### Finding the pressure that gives ReSnSe4 (P3m1) a wanted volume per atom

Using rev-vdW-DF2 in VASP, we calculate the volume per atom of ReSnSe4 (P3m1) at several values of the pressure until it reaches 22.899 Å³, within 0.060 Å³. Calculations are available only at 0, 0.5, 1, 1.5 and 2 GPa, so the answer has to be chosen from among these settings.

We begin at 0.5 GPa and obtain 23.196 Å³. As the value we have is too high, we use the fact that pressure lowers the volume per atom to decide where to go next. This points to 1 GPa, for which the calculation gives 22.908 Å³. This meets the target of 22.899 Å³ within the tolerance, which ends the search.